Among 9 crystals of three elements, we looked for a crystal with an elastic constant C44 of 9.7 GPa, within 2.0 GPa. Each candidate was calculated separately with SevenNet-l3i5+D3(BJ) in SevenNet.

Before the search began, we collected the mean nearest-neighbour distance of each candidate from earlier calculations, as shown in the table.

```
candidate	structure	mean nearest-neighbour distance (Å)
Sr2NF	R-3m	2.61
AlInO3	R3c	1.94
NbRhGe	half-Heusler	2.57
GaInN2	P3m1	2.00
WTeSe	P-6m2	2.63
MgHgSe2	P6_3mc	2.61
AlInAs2	I-42d	2.51
WSnS4	P-6m2	2.50
CdPb2I6	P3m1	3.16
```

For crystals of three elements, earlier results had shown that the mean nearest-neighbour distance and the elastic constant C44 mostly moved in opposite directions, with a larger mean nearest-neighbour distance giving a lower elastic constant C44. We relied on this when choosing. The calculation for the first candidate, Sr2NF, gave 31.7 GPa. That was too high, so a crystal with a larger mean nearest-neighbour distance came next: CdPb2I6, whose mean nearest-neighbour distance was 3.16 Å. It gave 4.1 GPa. The value fell short of the target, so the search turned to a crystal with a smaller mean nearest-neighbour distance, WTeSe at 2.63 Å. The result was 8.7 GPa. With this result close enough to 9.7 GPa, the search among the crystals was complete.